At which biaxial strain in its plane does the minimum optical phonon frequency of Sn2CO2 (single layer) reach 99.9 cm⁻¹, within 0.4 cm⁻¹? Calculations with MACE-MPA-0+D3(BJ) in MACE can answer this. Runs were possible at a fixed set of settings only. These were 0, +1.5, +3 and +6 %.

A first calculation at 0 % gives 94.6 cm⁻¹.

A value that is too low at an end of the range leaves just one direction to go. So the search moves to +3 %. This run gives 99.7 cm⁻¹. This is close enough to the target of 99.9 cm⁻¹. The search stops after two runs.